We want to find the biaxial strain in the (11-20) plane that brings the volume per atom of Ti5Al2C3 (R-3m) to 13.66 Å³, within 0.04 Å³. The volume per atom is calculated with SevenNet-l3i5, using SevenNet. Calculations can be run only at the following settings: -2, -1, 0, +1 and +2 %.

At +1 %, the first calculation gives 13.47 Å³.

The value so far is too low. Since stretching a crystal usually gives it more volume, the next run moves to +2 %, which gives 13.65 Å³. That result is close enough to 13.66 Å³, and the search stops.